Finding the biaxial strain in the (0001) plane at which YScInN3 (P3m1) reaches a target strain normal to the plane

Exercise: at which biaxial strain in the (0001) plane does the strain normal to the plane of YScInN3 (P3m1) reach 1.0 %, within 0.2 %? Calculations with PET-OMAD-S in UPET 0.3.1 answer this. The available settings are limited to -3, -1.5, +1.5 and +3 %.

A first run at +1.5 % yields -0.9 %. With the value too low and given that a crystal that is stretched in a plane usually gets thinner across it, the search moves to -1.5 %. Result: 0.9 %. So the setting sought is -1.5 %, where the value is 0.9 %. It took two runs to reach 1.0 %.